The share of N replaced by O is sought at which MgSnN2 (P3m1) has a lattice parameter c of 5.541 Å within 0.009 Å. Each run is a PBE+D3(BJ) calculation in SIESTA. The accessible settings are limited to 0, 5.56, 12.5 and 25 %.

A first run at 25 % yields 5.520 Å. The first run used an extreme setting and gave a value that is too low, which leaves settings on one side only. The next is 12.5 %, giving 5.564 Å. The search ends without a match. Settings 12.5 % and 25 % are neighbours whose results bracket 5.541 Å, yet both fall outside the tolerance. Closest is 25 %, at 5.520 Å, and a straight line between the two results meets the target near 19.0 %.